This section follows a search for the biaxial strain in the (0001) plane that gives Zn2NiO3 (P-3m1) a volume per atom of 9.21 Å³, within 0.02 Å³, the volume per atom being calculated with r2SCAN+rVV10 in the unnamed plane-wave code. It should be kept in mind that the available settings are restricted to -3, -2, -1 and 0 %, and no calculation can be performed between or beyond them.

A first calculation at 0 % yields 9.41 Å³. It is known that stretching a crystal usually gives it more volume. With the current value too high, this fixes the side on which the search must continue, and the run with -1 % returned 9.31 Å³. Taking the last two results as lying on a straight line gives an estimate of about -2.0 % for the target. The closest setting available is -2 %, where the calculation gives 9.20 Å³. The result falls within the tolerance of the target, and the search is complete after three runs.